## Biaxial strain in the (0001) plane as a route to a target minimum direct gap in Al2SbAs (P3m1)

To find the biaxial strain in the (0001) plane that brings the minimum direct gap of Al2SbAs (P3m1) to 0.29 eV within 0.01 eV, runs with revPBE in PySCF 2.15.1 are made at several settings. The structures used here had been relaxed beforehand with PBEsol. Runs could be performed at -2, -1, 0, +1 and +2 % and at no other settings.

The search begins at 0 %, which gives 0.36 eV.

Too high as it stands, the result leaves the direction open, so the next run is placed at +2 %. It gives 0.22 eV.

The last two runs, joined by a straight line, point to about +1.0 %. The closest available setting, +1 %, gives 0.29 eV.

That result is within the tolerance, and no further runs were needed.